Which biaxial strain in the (0001) plane gives Hf5CN4 (R-3m) a volume per atom of 11.684 Å³, allowing 0.020 Å³? The answer comes from calculations with SevenNet-0, run in SevenNet. Runs can only be done at -1.5, -0.75, 0, +0.75 and +1.5 %. Nothing in between is available.

We start at 0 % and obtain 11.854 Å³. So far the result is too high. It is known that stretching a crystal usually gives it more volume. This points to -0.75 % as the next setting, and it gives 11.777 Å³.

A straight line through the last two runs reaches the target at about -1.66 %. The nearest available setting is -1.5 %, which gives 11.694 Å³. The target of 11.684 Å³ is met within the tolerance, and the search finishes after three runs.

The table lists all runs described above, in the order in which they were made.

| strain (%) | volume per atom (Å³) |
|---|---|
| 0 | 11.854 |
| -0.75 | 11.777 |
| -1.5 | 11.694 |